For NaAlSi (P4/nmm), we are looking for the pressure that gives a mean nearest-neighbour distance of 2.6617 Å within 0.0050 Å. Each run is an r2SCAN+rVV10 calculation in VASP. Runs are only possible at 0, 2, 4 and 6 GPa.

The first run, at 0 GPa, gives 2.7339 Å.

Our current value is too high, and pressure usually brings the atoms closer together. That tells us which side to search, so the next setting was 4 GPa, giving 2.6646 Å.

That is within the tolerance, so the search ends here after two runs.